### Which of the crystals of space group P6_3/mmc has the wanted density

The question is which of 15 crystals of space group P6_3/mmc has a density of 3.83 g/cm³, within 0.20 g/cm³. I calculated the density with PET-MAD-S 1.6 in UPET 0.3.1, one candidate at a time. The mean atomic mass is already known for every candidate:

```
candidate	mean atomic mass (u)
Ti3Ga	53.3
Zr2InC	77.3
CaCuP	44.9
Hf2SN2	83.4
ScAgO2	46.2
Pt2Si3	94.9
Ti3AlB2	32.0
LiBeAs	30.3
Mg2AsTe2	75.7
MgMoN2	37.1
K2HgAs	88.4
IrRuGe	122.0
VMoN2	43.7
Ni3Sn	73.7
LiGaO2	27.2
```

Looking at earlier results for crystals of space group P6_3/mmc, those with a higher mean atomic mass tend to have a higher density. I used that to pick candidates. ScAgO2 comes first, at 5.57 g/cm³. That's above the target. Next is Ti3AlB2, whose mean atomic mass is lower at 32.0 u, and it gives 3.85 g/cm³. It's within the tolerance, so this is the one. Total: two runs.